# Locating a prescribed transverse speed of sound among elemental crystals

This section reports on a search among 9 elemental crystals for one with a transverse speed of sound of 12.0 km/s, with a tolerance of 0.3 km/s. Each candidate is calculated in turn with PBEsol in GPAW 26.7.0.

Earlier calculations provide the mean nearest-neighbour distance for every candidate, as set out in the following table.

```
candidate     mean nearest-neighbour distance (Å)
Si (diamond)                               2.3558
Ti (P6/mmm)                                2.6694
Ir (fcc)                                   2.7069
C (P4_32_12)                               1.5633
C (Ia-3)                                   1.4542
Fe (fcc)                                   2.4230
Sr (C2/m)                                  4.1866
Rh (fcc)                                   2.6805
Si (Cmcm)                                  2.3422
```

Earlier results for elemental crystals show that those with a larger mean nearest-neighbour distance mostly have a lower transverse speed of sound, and this guides the choice of candidates. The first candidate is Fe, whose transverse speed of sound comes out as 4.6 km/s. Since the value falls short of the target, the next candidate was chosen with a smaller mean nearest-neighbour distance. This is C (Ia-3), at 1.4542 Å, and the result was 12.2 km/s. This crystal is therefore the one sought, and the search is concluded after two runs.